## Reaching a target volume per atom for Ga2CS (P3m1) by varying the biaxial strain in the (0001) plane

To find the biaxial strain in the (0001) plane for which the volume per atom of Ga2CS (P3m1) equals 16.62 Å³ within 0.04 Å³, we run a series of r2SCAN calculations in VASP. We can run calculations at 0, +1, +2 and +3 %, and at no other settings.

The search begins at 0 %, with a result of 16.11 Å³. So far the value is too low. Since stretching a crystal usually gives it more volume, the next run moves to the side that this points to, with +1 %, and gives 16.37 Å³. A linear estimate from the last two results puts the target near +2.0 %. We therefore run at +2 %, the closest available setting, and obtain 16.62 Å³. With the result inside the tolerance around the target of 16.62 Å³, the search is complete.